For PtIrRuMo3 (Amm2), the strain along [001] under uniaxial stress is sought at which the transverse strain equals -0.45 % within a tolerance of 0.08 %. The calculations use PET-OMat-S in UPET. At settings other than -2.4, -1.2, +1.2 and +2.4 %, no runs could be done.

Starting at -1.2 %, one obtains 0.41 %. It is known that a crystal that is stretched in one direction usually shrinks across it. With the current value too high, the search therefore moves to +1.2 %, where the result is -0.40 %. Since this value satisfies the tolerance, the search terminates after two runs.